For LaCdCuAu (F-43m), we look for the pressure at which the change in volume per atom equals -5.890 % to within 0.300 %. Each run uses PBEsol in VASP. The available runs cover 2, 4, 6 and 8 GPa and no other settings.

The search begins at 8 GPa, which gives -7.605 %. Run one was made at the edge of the available settings. Its value was too low, which leaves settings on one side only. Setting 6 GPa comes next and gives -5.999 %. That meets the target of -5.890 % within the tolerance. The search ends after two runs.